The task is to find the biaxial strain in the (0001) plane at which Si7GeC8 (R3m) has an effective hole mass of 0.985 mₑ, within 0.002 mₑ, using GFN1-xTB in tblite 0.8.0. These calculations use structures previously relaxed with r2SCAN. Calculations are available only at -0.8, 0, +0.8 and +1.6 %.

Starting at 0 %, the value is 1.002 mₑ. A second run is needed to find the direction, as the value is too high. At -0.8 % it gives 1.151 mₑ. The step moved away from the target. Going to the other side, at +0.8 %, gives 0.992 mₑ. The last step went the right way but not far enough, so the next run is at +1.6 %. It gives 0.986 mₑ. The result is within the tolerance, and no further run is needed.

The table below lists all runs in the order in which they were made.

```
strain (%),hole mass (mₑ)
0,1.002
-0.8,1.151
0.8,0.992
1.6,0.986
```